Finding a crystal with a set band gap among crystals that contain boron

The goal is a band gap of 3.571 eV, to within 0.100 eV, among 10 crystals that contain boron. Candidates are calculated one after another with vdW-DF in SIESTA 5.4.2. Structures were relaxed beforehand with rev-vdW-DF2.

For all candidates, the mean atomic mass is known in advance:

| candidate | mean atomic mass (u) |
|---|---|
| AlB3N4 (Pmm2) | 14.43 |
| AlIn3B2N6 (Amm2) | 39.76 |
| B3AsN2 (P-6m2) | 22.56 |
| AlB2As3N6 (Amm2) | 29.78 |
| AlGa3B2N6 (Amm2) | 28.48 |
| B3SbN2 (P-6m2) | 30.37 |
| B3PN2 (P-6m2) | 15.24 |
| B3SbN4 (Pmm2) | 26.28 |
| BN (P6_3/mmc) | 12.41 |
| AlB2N3 (Cmcm) | 15.10 |

In earlier results for crystals that contain boron, mean atomic masses and band gaps mostly move in opposite directions: a higher mean atomic mass, a smaller band gap. The selection follows this trend.

Starting with AlGa3B2N6, the band gap comes out at 2.378 eV. Since that is too low, B3AsN2, with a lower mean atomic mass of 22.56 u, is next. Result: 0.000 eV. With B3AsN2 the result moved the wrong way, which shows that the mean atomic mass does not account for everything. Since that is too low, BN, with a lower mean atomic mass of 12.41 u, is next. Result: 3.602 eV. This is the crystal that was looked for. Total: three runs.